Among 11 crystals that contain indium, the aim is an elastic constant C11 of 82.33 GPa within 7.00 GPa. Candidates are calculated one after another with PET-OMat-S in UPET. The table below lists the volume per atom of each candidate, taken from earlier calculations.

```
candidate          volume per atom (Å³)
AlIn6Sb5As2 (R3m)                 33.58
In4C3N (Pm-3m)                    13.71
GaIn4N5 (R3m)                     15.24
InCoNi (P3m1)                     13.88
InCuAg2 (I4/mmm)                  17.43
Li2InPb (Heusler)                 21.01
In5Sb3N2 (R3m)                    27.24
In2CdSnP4 (I-42m)                 26.33
InPd2Sn (P4/mmm)                  18.56
Ga4InSb4P (R3m)                   29.44
Mn6InSn (P-6m2)                   14.09
```

Since earlier results for crystals that contain indium show a lower elastic constant C11 mostly where the volume per atom is larger, the candidates are chosen with this in mind.

A first calculation, for GaIn4N5, yields an elastic constant C11 of 217.94 GPa. This is too high, so a crystal with a larger volume per atom comes next: Ga4InSb4P, whose volume per atom is 29.44 Å³. It gives 79.51 GPa. This is the crystal that was looked for, and the search ends here.